Screening crystals of space group P2_1/c by band gap

The runs below search 9 crystals of space group P2_1/c for one with a band gap of 5.528 eV, within 0.200 eV. Candidates are taken in turn, and each is calculated with r2SCAN in the unnamed plane-wave code. The geometries come from an earlier relaxation with PBEsol and were kept as they were for the present calculations.

For every candidate, the mean atomic mass is known in advance and is listed in the following table.

```json
[
  {"candidate": "ZrS2", "mean atomic mass (u)": 51.8},
  {"candidate": "HfO2", "mean atomic mass (u)": 70.2},
  {"candidate": "WO2", "mean atomic mass (u)": 71.9},
  {"candidate": "TiSnPb2O6", "mean atomic mass (u)": 67.7},
  {"candidate": "TiO2", "mean atomic mass (u)": 26.6},
  {"candidate": "ZrHfSi2", "mean atomic mass (u)": 81.5},
  {"candidate": "ZrO2", "mean atomic mass (u)": 41.1},
  {"candidate": "MgSiO3", "mean atomic mass (u)": 20.1},
  {"candidate": "Ag2Te", "mean atomic mass (u)": 114.4}
]
```

The choice of candidates followed a trend seen in earlier results for crystals of space group P2_1/c, where a higher mean atomic mass mostly comes with a smaller band gap. Calculating ZrO2 first yields a band gap of 4.156 eV. Since the value lies below the target, the search moves to a lower mean atomic mass and takes MgSiO3 (20.1 u), which yields 5.551 eV. This crystal is the one that was looked for, and the search stopped here.